This section finds, by r2SCAN+D3(BJ) calculations in the unnamed code, the thickness of a film with (11-20) faces at which the minimum direct gap of ZnCdTe2 (P3m1) comes within 0.020 eV of 1.925 eV. Structures: relaxed with r2SCAN prior to the calculations reported here. Calculations are available only at 6.6, 8.8, 11 and 13.3 Å.

The search begins at 11 Å with a result of 2.055 eV. Too high, and with a single point the direction is undetermined. A second run at 8.8 Å yields 2.249 eV. The last step moved the value away from the target. The next run is therefore on the other side, at 13.3 Å, and gives 1.936 eV. This is within the tolerance of the target, and the search ends.